### Searching crystals that contain cadmium for a chosen band gap

Among 10 crystals that contain cadmium, we looked for one with a band gap of 1.546 eV, allowing 0.040 eV, and evaluated the candidates one by one with HSE06@PBE in GPAW 26.7.0. The geometries used here come from earlier relaxations with r2SCAN. The candidates and their known mean atomic mass are as follows.

| candidate | structure | mean atomic mass (u) |
|---|---|---|
| Cd3Te2Se | Cm | 111.90 |
| CdSiP2 | I-42d | 50.61 |
| CdSnO3 | Pnma | 55.82 |
| Zn2CdHg2S5 | Imm2 | 80.47 |
| MgCd2S3 | Imm2 | 57.55 |
| KCdGeO3F | P-6m2 | 41.59 |
| Mg3Zn3Cd2O8 | Cm | 38.87 |
| KCdCO3F | P-6m2 | 32.93 |
| MgZn4CdO6 | Cm | 41.19 |
| CdCS3 | R-3c | 44.12 |

The choice is guided by earlier results for crystals that contain cadmium, in which a higher mean atomic mass mostly came with a smaller band gap.

For KCdGeO3F, the first candidate, the band gap is 2.527 eV. Since the result is too high, we chose Zn2CdHg2S5, whose mean atomic mass is higher at 80.47 u, and obtained 1.538 eV. With this the target of 1.546 eV is met within the tolerance, and this crystal is the answer.